Calculations with PBE in CP2K show at which pressure the lattice parameter a of ZrTi3O8 (C2/m) comes to 9.3166 Å, within 0.0100 Å. The calculations can be done at 0, 3, 6 and 12 GPa only.

A first run at 12 GPa gives 9.0749 Å. The value so far is too low. It is known that pressure usually shortens the lattice parameters. The next run therefore used 6 GPa and gave 9.2477 Å. The last two runs suggest, on a straight line, about 3.6 GPa. So the next run is at 3 GPa, the nearest setting. It gives 9.3099 Å. This meets the target of 9.3166 Å within the tolerance. The search ends after three runs.